Finding the share of Cd replaced by Zn that gives CdO (rock salt) a target mean nearest-neighbour distance

We want the mean nearest-neighbour distance of CdO (rock salt) to come to 2.29 Å, give or take 0.01 Å, and we look for the share of Cd replaced by Zn that does this. Each run is a PBE calculation in the unnamed code. Keep in mind that runs are possible only at 0, 25, 50, 75 and 100 %.

At 25 %, the starting point, the result is 2.34 Å. The value is above the target, but one run does not show the direction. So we try 50 %, which gives 2.29 Å. That is close enough. The setting we were looking for is 50 %, with 2.29 Å, found in two runs.